This workflow searches for the thickness of a film with (11-20) faces that brings the ionisation energy of ZnCdO2 (P3m1) to 5.695 eV (tolerance 0.010 eV). Each run is an r2SCAN calculation in the unnamed plane-wave code. Calculations can be carried out only at 6.7, 10.1, 13.5 and 16.8 Å, so any answer is restricted to these settings.

The first run, at 6.7 Å, gives 5.856 eV. The first run used a setting at the end of the available range, and its result was too high. Only settings on one side therefore remain, and the next to try is 10.1 Å, which gives 5.763 eV. This moves towards the target without reaching it. Continuing in the same direction, 16.8 Å gives 5.631 eV. The target lies between the results at 10.1 Å and 16.8 Å, so the next run is at 13.5 Å, between the two. It gives 5.689 eV. This lies within the tolerance, so the search ends.